Which biaxial strain in the (0001) plane gives LiTa2AgO6 (R32) a volume per atom of 11.6 Å³, within 0.1 Å³, is the question here, and calculations with PET-OMat-S in UPET settle it. We restrict the runs to -1.5, 0, +1.5 and +3 %, and no intermediate settings are computed.

A first run at 0 % returns 11.8 Å³. The current result is too high, and stretching a crystal usually gives it more volume. The next run therefore uses -1.5 % and yields 11.6 Å³. The value now falls within the tolerance, which ends the search after two runs.